Task: find the share of Zr replaced by Hf that gives Zr2Si2SeS (P4mm) a lattice parameter a of 3.522 Å, within 0.001 Å. The answer comes from PBEsol calculations done in the unnamed code. A run can be set up at 0, 25, 50, 75 and 100 %, but not at any other setting.

Starting at 50 %, the calculation gives 3.527 Å.

The value lies above the target. Since the direction is not yet known, a second run follows at 75 %. It gives 3.523 Å.

This result is close enough to the target, so no further run is needed.